Calculations with rigid-ion Morse, performed with LAMMPS 22 Jul 2025, are used to establish at which biaxial strain in the (0001) plane the strain normal to the plane of Mg2ZnO3 (P3m1) comes to 1.1 % within 0.3 %. The settings open to calculation are restricted to -1.6, -0.8, +0.8 and +1.6 %.

The starting point is +1.6 %, for which -3.1 % is found. The value obtained so far is too low. Since a crystal that is stretched in a plane usually gets thinner across it, the next run is made at +0.8 %, which gives -1.4 %. If the last two runs are joined by a straight line, the target is reached at about -0.38 %. The nearest setting that can be used is -0.8 %, where the value is 1.2 %. The tolerance is thereby met, and no further runs are needed.